Screening crystals of three elements for a chosen mean nearest-neighbour distance

The problem is to find which of 11 crystals of three elements has a mean nearest-neighbour distance of 2.1132 Å, within 0.0300 Å. The mean nearest-neighbour distance is calculated with PBE in VASP 6.6.1, for one candidate at a time. The table below gives the mean atomic mass of every candidate, which is known beforehand.

\begin{tabular}{lrr}
\hline
candidate & structure & mean atomic mass (u) \\
\hline
CuAg5Sb2 & Pmm2 & 105.80 \\
HfNbC2 & Fmmm & 73.85 \\
LiNbO2 & P6\_3/mmc & 32.96 \\
Ce3GaBr3 & Pm-3m & 104.26 \\
TaMo2C3 & P-6m2 & 68.15 \\
Cu7SiGe & P3m1 & 60.62 \\
LiZnPd2 & Heusler & 71.29 \\
Sc3GaN4 & Pm & 32.58 \\
Fe2PtRu & P4/mmm & 101.96 \\
V6PtSi & Pm-3 & 66.10 \\
Ca3LaGe8 & P-4m2 & 70.02 \\
\hline
\end{tabular}

Among crystals of three elements, a higher mean atomic mass has mostly gone together with a larger mean nearest-neighbour distance in earlier results. We use this tendency to choose among the candidates.

1. Starting with TaMo2C3, we obtain 2.2053 Å.
2. As the result is too high, we proceed to Cu7SiGe, whose mean atomic mass of 60.62 u is lower. The calculation gives 2.4833 Å.
3. Contrary to the guide, the value for Cu7SiGe departs from the target. The mean atomic mass does not account for everything, and the search is continued. Since the value is too high, the next candidate should have a lower mean atomic mass. We choose Sc3GaN4 (32.58 u), which gives 2.0796 Å.
4. A straight line through the last two results puts the target at a mean atomic mass of about 34.91 u. Of the remaining candidates, LiNbO2 comes nearest (32.96 u), and it gives 2.1336 Å.

The value is within the tolerance of the target, and this crystal is the one sought.